The question is which of 11 crystals of three elements reaches a band gap of 5.511 eV, within 0.200 eV. Each candidate is calculated in turn, with HSE06+D3(BJ) in VASP. The crystal structures were relaxed beforehand with PBE, a different method.

Known mean atomic mass of the candidates:

```
candidate  structure  mean atomic mass (u)
Cd5PbSe6        P3m1                   104
Al3InSb4       P-43m                    85
LaAlO3          R-3c                    43
AlInBi2        P-4m2                   140
RbInTe2       I4/mcm                   114
GaInS3      P6_3/mmc                    56
AlInTe3     P6_3/mmc                   105
GaInBi2         P3m1                   151
Zn2CdSe3        P3m1                    80
Al2InN3       Cmc2_1                    35
Si3GeO8         Cmmm                    24
```

For crystals of three elements, earlier results link mean atomic mass and band gap. A higher mean atomic mass mostly comes with a smaller band gap. The choice below follows this.

The search starts with Zn2CdSe3. Result: 1.750 eV.

Below the target. Next candidate: Si3GeO8, with a lower mean atomic mass of 24 u. Result: 5.587 eV.

It matches 5.511 eV within the tolerance. The search ends with this crystal.